Among 11 crystals that contain manganese, one is wanted with an elastic constant C11 of 164.67 GPa, give or take 9.00 GPa. The elastic constant C11 comes from PBEsol calculations in the unnamed plane-wave code, run for one candidate at a time.

The table below lists the volume per atom of each candidate, taken from earlier calculations.

| candidate | volume per atom (Å³) |
|---|---|
| VMn2Sn (Heusler) | 13.1 |
| MnPt3 (Cu3Au type) | 14.5 |
| MgMnF6 (Fm-3m) | 13.5 |
| TiMnF6 (R-3) | 14.5 |
| BaMnF6 (Fm-3m) | 20.7 |
| La2Mn2O7 (Fd-3m) | 12.0 |
| TiMnRh2 (Heusler) | 13.9 |
| SrMnF6 (Fm-3m) | 18.4 |
| ZrMnIrGe (F-43m) | 14.6 |
| LaMnAs (P4/nmm) | 19.9 |
| CaMnF6 (Fm-3m) | 16.5 |

The choice here is guided by earlier results for crystals that contain manganese, where a larger volume per atom has mostly come with a lower elastic constant C11.

The search starts with MnPt3, which gives 350.47 GPa.

To bring the value down, a crystal with a larger volume per atom is needed. LaMnAs, with a volume per atom of 19.9 Å³, gives 148.13 GPa.

Too low. Moving to a smaller volume per atom, the next choice is SrMnF6 (18.4 Å³), which yields 137.31 GPa.

SrMnF6 breaks the rule of thumb, moving away from the target. So the volume per atom is only a rough guide, and the search goes on from here. Since the result is below the target, a crystal with a smaller volume per atom comes next. CaMnF6, at 16.5 Å³, gives 158.70 GPa.

That is close enough to 164.67 GPa, which makes this the crystal the search was after.